### Progress report: biaxial strain in the (0001) plane and the strain normal to the plane of ScInN2 (R-3m)

The question for ScInN2 (R-3m) is at which biaxial strain in the (0001) plane its strain normal to the plane reaches 1.495 %, within 0.100 %. I am answering it with PET-OMAD-S calculations in UPET 0.3.1. I have set up calculations at -2.4, -1.2, +1.2 and +2.4 % only. Settings between these values are not possible.

I started at +1.2 %, which gives -0.595 %. The value so far was too low. Since a crystal that is stretched in a plane usually gets thinner across it, I moved to -1.2 %, on the side this points to, and obtained 0.713 %. On a linear estimate through the last two runs, the target lies at about -2.6 %. I used -2.4 %, the nearest available, and obtained 1.482 %. This meets the target within the tolerance, so I concluded the search after three runs.

I have collected every run mentioned above in the following table, in the order in which I made them.

| strain (%) | normal strain (%) |
|---|---|
| 1.2 | -0.595 |
| -1.2 | 0.713 |
| -2.4 | 1.482 |